# Search among crystals that contain tin for a specified minimum optical phonon frequency

The aim is to identify which of 15 crystals that contain tin has a minimum optical phonon frequency of 51.2 cm⁻¹, within 3.0 cm⁻¹. The minimum optical phonon frequency is calculated for one candidate at a time with PBE+D3 in CP2K.

For each candidate, the bulk modulus has been obtained in earlier calculations. These values are listed here.

| candidate | structure | bulk modulus (GPa) |
|---|---|---|
| SnPbCl6 | R3 | 13 |
| Sn2TeSeS2 | P3m1 | 29 |
| GeSn2Sb | Cm | 52 |
| SiGeSn2 | R3m | 49 |
| CdSnN2 | P-4m2 | 111 |
| Sn4SeS7 | P3m1 | 33 |
| SiSnC2 | P6_3mc | 158 |
| SnPbBr6 | R3 | 13 |
| SiSnC2 | R3m | 133 |
| ZnSnBr6 | R3 | 18 |
| In2Ag4SnSb | Pmm2 | 65 |
| Ge9Sn | Imm2 | 54 |
| GaGeSn2 | Cm | 54 |
| GeSn3C2 | Imm2 | 82 |
| SiGeSn2 | P-4m2 | 50 |

In earlier results for crystals that contain tin, the bulk modulus and the minimum optical phonon frequency mostly rise together: a higher bulk modulus goes with a higher minimum optical phonon frequency. This trend is used in selecting the next candidate.

SiGeSn2 (R3m) was calculated first and yielded 47.4 cm⁻¹. Being below the target, the result points to a higher bulk modulus. For Ge9Sn (bulk modulus 54 GPa), the calculation gave 53.1 cm⁻¹. The target of 51.2 cm⁻¹ is thereby met within the tolerance, and this crystal is identified as the one sought.